## Search among crystals that contain cadmium for a crystal with the wanted effective hole mass

This search looks for a crystal with an effective hole mass of 1.72 mₑ, within 0.09 mₑ, among 14 crystals that contain cadmium. Each candidate in turn gets a PBE+D3 calculation in CP2K. From earlier calculations, the minimum direct gap of every candidate is already known:

```
candidate       structure  minimum direct gap (eV)
Zn2Cd2SeS3             Pm                    0.897
Ba3Mg2CdB3O9F3         R3                    3.635
Cd3Bi2S2Cl8          C2/m                    2.651
Zn2CdTe3             P3m1                    0.788
CdS                P6_3mc                    1.129
Zn3Cd5SeS7            R3m                    1.135
K4CdAs2              R-3m                    0.767
ZnCdSn2O6              R3                    1.061
Cd2SeS                R3m                    0.652
Zn2CdSe3             P3m1                    0.735
Cd2SbPS6               Cm                    1.393
ZnCd4Se5             Imm2                    0.608
CdS              wurtzite                    1.112
CdZnS2              P-4m2                    1.400
```

Earlier results for crystals that contain cadmium show that those with a larger minimum direct gap mostly have a larger effective hole mass. This guides the choice of the next candidate.

First, we calculate ZnCd4Se5 and obtain 0.16 mₑ. To bring the result up toward the target, we choose a larger minimum direct gap: CdZnS2 with 1.400 eV, giving 0.32 mₑ. Too low, so we turn to Cd3Bi2S2Cl8, whose minimum direct gap of 2.651 eV is larger. It gives 1.81 mₑ. This crystal matches the target of 1.72 mₑ, so no further candidate is needed.